This section seeks the pressure that brings the density of RbLiMgF4 (P4/mmm) to 3.35 g/cm³ within 0.03 g/cm³, using a series of PBEsol calculations in Quantum ESPRESSO. The set of settings at which calculations were possible is limited to 0, 2, 4 and 8 GPa.

The starting point is 2 GPa, for which the calculation returns 3.23 g/cm³. At this stage the result is too low. It is known that pressure raises the density, and the search therefore moves to 8 GPa. This setting gives 3.57 g/cm³. Drawing a straight line through the two most recent results suggests about 4.1 GPa. The run is therefore made at 4 GPa, the nearest available setting, and yields 3.36 g/cm³. The result is therefore within the tolerance, and the search concludes.